The question is at which pressure the volume per atom of ZnHgS2 (P3m1) comes to 22.0 Å³, within 0.1 Å³. The runs use r2SCAN in VASP. The choice of setting is limited to 0, 1, 2 and 3 GPa.

The search starts at 0 GPa. The result is 22.7 Å³.

The value is too high. We know that pressure lowers the volume per atom. So we move to 2 GPa. The result is 22.0 Å³.

This matches 22.0 Å³ within the tolerance. The search stops after two runs.